# Search over strain along [1-100] under uniaxial stress for a chosen transverse strain in HfTaAl3C4 (P-6m2)

The question is which strain along [1-100] under uniaxial stress gives HfTaAl3C4 (P-6m2) a transverse strain of −0.217 %, within 0.040 %. It is answered by calculations with PBEsol, carried out in the unnamed code. Calculations are available only at the following settings: -1.6, -0.8, +0.8 and +1.6 %.

A first calculation at −1.6 % gives 0.445 %. It is known that a crystal that is stretched in one direction usually shrinks across it. With the current value too high, the next run therefore uses −0.8 % and returns 0.218 %. A linear estimate from the last two runs puts the target at about +0.73 %. The closest setting available is +0.8 %, and it gives −0.209 %. This value is acceptable, being within the tolerance, and the search concludes with three runs in all.